Searching among films with (11-20) faces that contain tellurium for a crystal with a prescribed minimum direct gap

The aim of this numerical experiment is to find, among 10 films with (11-20) faces that contain tellurium, one whose minimum direct gap is 1.4 eV within 0.1 eV. The minimum direct gap is calculated with PBEsol in VASP 6.6.1, one candidate at a time.

The following table lists the mean nearest-neighbour distance of each candidate, as known from earlier calculations.

| candidate | crystal structure | film | mean nearest-neighbour distance (Å) |
|---|---|---|---|
| Ge3Pb2Te5(11-20) | – | 10 Å, Pb at the surface | 2.8468 |
| Mg3TeSeS(11-20) | P3m1 | 6.4 Å | 2.4956 |
| MgZnCd3Te5(11-20) | R3m | 4.5 Å | 2.6856 |
| ZnTe(11-20) | wurtzite | 6.4 Å | 2.5783 |
| Zn5Te4Se(11-20) | R3m | 4.2 Å | 2.5035 |
| LiInTe2(11-20) | P3m1 | 4.5 Å | 2.6807 |
| MgZnHgTe3(11-20) | P3m1 | 9.0 Å | 2.6825 |
| Sn3Te2Se(11-20) | P-3m1 | 8.7 Å | 2.8671 |
| Cd2Pb3Te2S3(11-20) | R3m | 4.2 Å | 2.6590 |
| Zn2TeS(11-20) | R3m | 6.1 Å | 2.3542 |

In earlier results for films with (11-20) faces that contain tellurium, those with a larger mean nearest-neighbour distance have mostly shown a smaller minimum direct gap, and the selection of candidates relies on this. For Mg3TeSeS(11-20), with which the search opens, the result is 2.4 eV. To bring the value down toward the target, a crystal with a larger mean nearest-neighbour distance is chosen next: MgZnHgTe3(11-20), at 2.6825 Å, which gives 1.4 eV. This crystal thus meets the target within the tolerance, which concludes the search after two runs.